Screening crystals that contain chromium for a target band gap

Among 9 crystals that contain chromium, a crystal with a band gap of 2.6 eV, within 0.1 eV, was sought. Candidates were calculated one after another with LDA+U in VASP. The structures used here had previously been relaxed with PBEsol.

Each candidate's mean atomic mass was available in advance and is shown in the table below.

| candidate | mean atomic mass (u) |
|---|---|
| ZnCr2O4 (I4_1/amd) | 33 |
| Cs2CrFeCl6 (C2/m) | 59 |
| CrAgSeS (R3m) | 68 |
| Sr2CrO4 (I4/mmm) | 42 |
| Rb3CrBr6 (I4/mmm) | 79 |
| K2CrO4 (Cmcm) | 28 |
| CrAg2O4 (Cmcm) | 47 |
| CrAg6GeS8 (Pm) | 64 |
| Li2CrO4 (Cmcm) | 19 |

For crystals that contain chromium, a higher mean atomic mass had mostly coincided with a smaller band gap in earlier results, so candidates were selected with this in mind.

Starting with CrAgSeS, the band gap was found to be 0.3 eV. The result was too low. A candidate with a lower mean atomic mass was therefore chosen, K2CrO4 at 28 u, and it gave 3.2 eV. A linear estimate from the last two results put the target near a mean atomic mass of 36 u. The closest remaining candidate was ZnCr2O4 (33 u), which gave 2.6 eV. After three runs, ZnCr2O4 was found to meet the target with 2.6 eV.